Which of the crystals of three elements has the wanted elastic constant C11?

To find which of 10 crystals of three elements has an elastic constant C11 of 342 GPa within 10 GPa, we run PET-OMat-S calculations in UPET, one candidate at a time. The table below summarizes what earlier calculations give for the mean nearest-neighbour distance of each candidate.

| candidate | structure | mean nearest-neighbour distance (Å) |
|---|---|---|
| Li4BrCl3 | R-3m | 2.61 |
| Sc4GaN5 | I4/m | 2.22 |
| YMnS3 | cubic perovskite | 2.49 |
| CoNiCu2 | P4mm | 2.47 |
| Ta2AlC | R3m | 2.35 |
| HgAsSe2 | R-3m | 2.83 |
| In5As2N3 | I-4m2 | 2.32 |
| Cr2CdS4 | spinel | 2.44 |
| ZrTiSi | P-62m | 2.67 |
| Al2CuRu | P4/mmm | 2.59 |

Looking at earlier results for crystals of three elements, a larger mean nearest-neighbour distance usually comes with a lower elastic constant C11. The search makes use of this. The search opens with Li4BrCl3, and its elastic constant C11 is 58 GPa. With the result below the target, we try Sc4GaN5, whose mean nearest-neighbour distance of 2.22 Å is smaller. Its result is 342 GPa. That makes it the crystal the search was after, and it ends after two runs.